The aim here is to find the biaxial strain in the (100) plane at which Y2PCl3 (P4/mmm) has a mean nearest-neighbour distance of 2.6127 Å to within 0.0060 Å. We address this with PBEsol in GPAW. Runs are available at -4.5, -3, -1.5 and 0 % and at no other settings.

Our first calculation was done at 0 %. It yields 2.6517 Å. The value so far is too high. Since stretching a crystal usually moves its atoms apart, the next run moved to −1.5 %, which gave 2.6119 Å.

This meets the target of 2.6127 Å within the tolerance, which concludes the search. An interpolation between the runs places a value of exactly 2.6127 Å at roughly −1.47 %.